Runs with PBEsol in VASP determine at which pressure the shear modulus of NaH (rock salt) equals 25 GPa, within 1 GPa. The search is limited to the settings 0, 3, 6 and 12 GPa.

The first run, at 0 GPa, gives 20 GPa. The opening run at the extreme setting falls short of the target. This leaves settings on one side only, and 6 GPa comes next, with a result of 29 GPa. A linear estimate from the last two runs puts the target near 3.3 GPa. We run at 3 GPa, the closest available setting, and obtain 25 GPa. With the result inside the tolerance around the target of 25 GPa, the search finishes after three runs.